**Tuning Hf3Sn3N8 (R-3m) to a wanted in-plane stress by varying the biaxial strain in the (11-20) plane**

The question is at which biaxial strain in the (11-20) plane the in-plane stress of Hf3Sn3N8 (R-3m) reaches 6.5 GPa, within 0.8 GPa. I answered it with PET-MAD-S 1.6 calculations in UPET 0.3.1. The choice is limited to -2, -1, +1 and +2 %, so any answer has to be one of those.

I started at +1 %, which gives 4.0 GPa.

At this point the result is too low. The physics helps here: more stretching needs more tensile stress. So +2 % is the sensible next step, and it returns 7.9 GPa.

No setting hits the target. The neighbouring settings +1 % and +2 % give results on either side of 6.5 GPa, but neither is within the tolerance. The closer one is +2 %, with 7.9 GPa. A straight line between the two results reaches 6.5 GPa at about +1.6 %.